This section looks for the pressure at which the effective hole mass of NbNO (I4_1md) is 0.650 mₑ, within 0.002 mₑ. All runs use GLLB-SC in GPAW 26.7.0. PBE was used beforehand to relax the crystal structures. The accessible settings are limited to 0, 4, 8 and 16 GPa, and no intermediate values can be run.

A first run at 0 GPa yields 0.747 mₑ. With the first run at the end of the available range and its result too high, all remaining candidates lie on one side. 8 GPa is tried next and gives 0.646 mₑ.

Between 0 GPa and 8 GPa the target is crossed, so a run at 4 GPa follows, giving 0.651 mₑ. The search is complete, since this value is within the tolerance. For exactly 0.650 mₑ, interpolation between runs gives about 4.80 GPa.

For reference, the complete set of runs is collected here in the order they were made.

```
pressure (GPa),hole mass (mₑ)
0,0.747
8,0.646
4,0.651
```